Target: volume per atom of ErZn5 (P6/mmm) equal to 16.566 Å³ ± 0.004 Å³, varying the strain along [0001] under uniaxial stress. Method: MACE-MPA-0, run in MACE. The set of permitted settings is restricted to -1.5, -1, -0.5 and 0 %.

The first run, at 0 %, gives 16.595 Å³. The current result is too high, and stretching a crystal usually gives it more volume. The search therefore moves to -0.5 %. Result: 16.564 Å³. The result lies within the tolerance, so the search ends here. By interpolation, the setting for exactly 16.566 Å³ is about -0.468 %.